Calculations with vdW-DF-C09 in SIESTA were used to find which of 14 crystals that contain zinc has a Debye temperature of 296.4 K, within 10.0 K. We calculated one candidate at a time.

Previous calculations give the volume per atom of all candidates. They are summarised in the table that follows.

```
candidate     structure  volume per atom (Å³)
Zn2TeSe            P3m1                25.279
LiZnN      half-Heusler                 9.656
ZnO         zinc blende                11.797
Li2ZnSnS4         I-42m                21.118
ZnO           rock salt                 9.617
ZnCu3O4           Pm-3m                 9.300
ZnO            wurtzite                11.836
Zn2AsI              R3m                26.104
ZnCuO2           P4/mmm                 9.403
Zn3CuO4           Pm-3m                 9.489
LaZn          CsCl type                24.878
LiMg2Zn         Heusler                17.652
HfZn2       cubic Laves                15.754
LiZnP      half-Heusler                15.560
```

The search is guided by a trend seen in earlier results for crystals that contain zinc. In these, a larger volume per atom is mostly accompanied by a lower Debye temperature. The first calculation, for LiZnP, gave 513.8 K. The value was too high. The next candidate, Zn2TeSe, has a larger volume per atom of 25.279 Å³, and it gave 231.9 K. The last two results define a straight line that reaches the target at a volume per atom of about 23.055 Å³. The nearest remaining candidate, LaZn with 24.878 Å³, gave 236.5 K. The value was too low. The next candidate, Li2ZnSnS4, has a smaller volume per atom of 21.118 Å³, and it gave 293.8 K. It is therefore the crystal that was looked for. The search required four runs.